Among 14 crystals of space group R-3m, the one sought has a density of 4.82 g/cm³, allowing 0.20 g/cm³. Its density is obtained candidate by candidate with WC in SIESTA. The mean atomic mass of each candidate is already known:

```
candidate  mean atomic mass (u)
Sr3Bi2O8                   62.2
SiSn                       73.4
Y3InN4                     54.7
BaPbF6                     57.3
KYO2                       40.0
Rb4Au7Sn2                 150.6
KLaO2                      52.5
KScO2                      29.0
InCuO2                     52.6
KPb3                      165.2
Sc5Ga2N7                   33.0
Mg3ZnO4                    25.3
RbYS2                      59.6
Sr2BrN                     67.3
```

Earlier results for crystals of space group R-3m show that those with a higher mean atomic mass mostly have a higher density. This guides the choice among the candidates. For KPb3, the first candidate, the calculation gives 8.56 g/cm³. With the result too high, Sr3Bi2O8 is chosen for its lower mean atomic mass of 62.2 u. It returns 6.12 g/cm³. Since the result exceeds the target, KScO2 follows, its mean atomic mass being lower at 29.0 u. The result is 3.57 g/cm³. A straight line through the last two results puts the target at a mean atomic mass of about 45.3 u. Of the remaining candidates, KYO2 comes nearest (40.0 u) and gives 4.21 g/cm³. Linear estimate: a mean atomic mass near 50.5 u. The closest remaining candidate is KLaO2, at 52.5 u, with a result of 4.77 g/cm³. With this result, the crystal sought has been found, and the search stops after five runs.